Dependence of the transverse strain of H4C9N2O (C2/m) on strain along [100] under uniaxial stress

This section determines the strain along [100] under uniaxial stress at which the transverse strain of H4C9N2O (C2/m) reaches -0.339 %, within 0.080 %. The question is answered by calculations with r2SCAN+D3(BJ)-ATM in the unnamed code. Only the settings -2, -1, +1 and +2 % are accessible to calculation.

An initial calculation at +2 % yields -0.703 %.

The result so far is too low. The relation that a crystal that is stretched in one direction usually shrinks across it determines the side on which the search continues, and the calculation at +1 % yields -0.354 %.

With this result the target of -0.339 % is met within the tolerance, and the search is complete.